# Finding the pressure that gives La2ScAlO6 (P4/mmm) a chosen change in volume per atom

For La2ScAlO6 (P4/mmm) we are looking for the pressure that gives a change in volume per atom of -2.046 %, with a tolerance of 0.200 %. The calculations use PBEsol in VASP 6.6.1. Keep in mind that runs are possible only at 2.5, 5, 7.5 and 10 GPa, and at no other setting.

Starting at 2.5 GPa, we get -1.272 %. Since the first run sat at one end of the range and its value was already too high, there is only one direction left to go. So we move to 5 GPa, which gives -2.470 %. The target lies between the results for 2.5 GPa and 5 GPa, which are neighbouring settings, but neither result is within the tolerance. The closest is 5 GPa, with -2.470 %. A straight line between the two results reaches -2.046 % at about 4.1 GPa.